At which strain along [110] under uniaxial stress does the Fermi velocity of NbRu (P4/mmm) come to 4.45 ×10⁵ m/s, within 0.01 ×10⁵ m/s? Calculations with PBE in VASP 6.6.1 answer this. Results are available for -2.4, -1.2, 0, +1.2 and +2.4 %, and nowhere in between.

The first run, at 0 %, gives 4.50 ×10⁵ m/s. This is too high, and one run does not show which way to go, so a second run follows at +2.4 %. It gives 4.39 ×10⁵ m/s. By a linear estimate from the last two runs, the target lies at about +1.1 %. Running at +1.2 %, the nearest available setting, gives 4.45 ×10⁵ m/s. With the target of 4.45 ×10⁵ m/s met within the tolerance, the search ends.